Using PBEsol in SIESTA, we calculate the density of 10 crystals that contain strontium one by one until a value of 4.81 g/cm³, within 0.10 g/cm³, is found. For every candidate we already know the mean atomic mass, as given in the following table.

| candidate | structure | mean atomic mass (u) |
|---|---|---|
| SrIn2H2 | P-3m1 | 64 |
| SrAl2H2 | P-3m1 | 29 |
| BaSrH4 | P4/mmm | 38 |
| SrCu2As2 | I4/mmm | 73 |
| SrZrAl2O6 | P4/mmm | 33 |
| SrMg3 | P6_3/mmc | 40 |
| Sr3Mg3N4 | P2/m | 39 |
| BaSrHN | Cm | 60 |
| Sr2TaInO6 | C2/m | 57 |
| SrGa2 | P6/mmm | 76 |

For crystals that contain strontium, earlier results indicate that the density is mostly higher where the mean atomic mass is higher. The choice of candidates follows this trend. Starting with Sr3Mg3N4, we obtain a density of 3.57 g/cm³. Since the value is too low, we choose BaSrHN, which has a higher mean atomic mass of 60 u. The calculation yields 4.84 g/cm³. The result agrees with the target within the tolerance, so the search ends with this crystal.